Which of 9 films with (001) faces that contain oxygen has an ionisation energy of 3.722 eV, within 0.100 eV? Ionisation energy is calculated for one candidate at a time with r2SCAN in GPAW. Input structures: relaxed with PBEsol. Values of the band gap, known from earlier calculations, are:

| candidate | crystal structure | film | band gap (eV) |
|---|---|---|---|
| Mg3Ge2O5(001) | – | 10 Å, Ge at the surface | 2.198 |
| Zn2Cd3O5(001) | – | 12 Å, Zn at the surface | 0.338 |
| Sr2Cd3O5(001) | – | 12 Å, Sr at the surface | 1.037 |
| Hf3Se2O4(001) | – | 8 Å, Se at the surface | 1.270 |
| SiO2(001) | rutile | 8.1 Å | 3.408 |
| HfO2(001) | – | 8 Å, O at the surface | 4.667 |
| NiO(001) | rock salt | 4.1 Å | 0.194 |
| BiVO4(001) | I4_1/a | 8.7 Å | 2.146 |
| TiSiO4(001) | P2/c | 8.9 Å | 2.064 |

Earlier results for films with (001) faces that contain oxygen show that those with a larger band gap mostly have a higher ionisation energy. This guides the choice of candidates.

The search starts with SiO2(001), which gives 7.128 eV. The result exceeds the target. The next choice, Zn2Cd3O5(001), has a smaller band gap of 0.338 eV and gives 6.044 eV. Too high. Next candidate with a smaller band gap: NiO(001) (0.194 eV), result 3.766 eV. The crystal sought has been found, after three runs.